Target: a minimum direct gap of 0.778 eV, within 0.004 eV, for Ga2AsP (P-4m2). Setting varied: strain along [001] under uniaxial stress. Method: PBE in GPAW 26.7.0. No setting other than -0.5, 0, +0.5 and +1 % can be run.

The search starts at 0 %, which gives 0.753 eV. Below the target, and with one run the way to go is unclear. The run at -0.5 % gives 0.777 eV. The value falls within the tolerance, and no further runs are needed.